## Searching for a wanted volume per atom across crystals of space group Amm2

The task is to pick, from 15 crystals of space group Amm2, a crystal whose volume per atom is 12.004 Å³, give or take 0.500 Å³. Each candidate is calculated in turn with PBEsol, using VASP. Before we start, it helps to look at the known mean atomic mass of each candidate, listed below.

| candidate | mean atomic mass (u) |
|---|---|
| Hf3MoN2 | 110 |
| Ni3Cu3Sn2 | 76 |
| Fe5Co3NiPt | 71 |
| Si12GeSnC10 | 27 |
| Eu2Rh4Si3As | 87 |
| HfCoSi4 | 58 |
| Ca2ZrGeO6 | 34 |
| ZnSnAs2 | 83 |
| La3GaIn2Pt3 | 145 |
| Zr2HfAl3Ni3 | 69 |
| TaNb4C5 | 61 |
| Sr2ScNbO6 | 41 |
| HfPbO3 | 87 |
| TiNbAl3RhRu4 | 73 |
| GeSn | 96 |

Earlier results for crystals of space group Amm2 show that those with a higher mean atomic mass mostly have a larger volume per atom as well. We can use this to guide our choice among the candidates. We begin the search with GeSn. The result is 22.682 Å³. Since the value exceeds the target, the next candidate should have a lower mean atomic mass. The calculation for Si12GeSnC10, whose mean atomic mass is 27 u, gives 11.813 Å³. That is within the tolerance, which means we have found the crystal we wanted.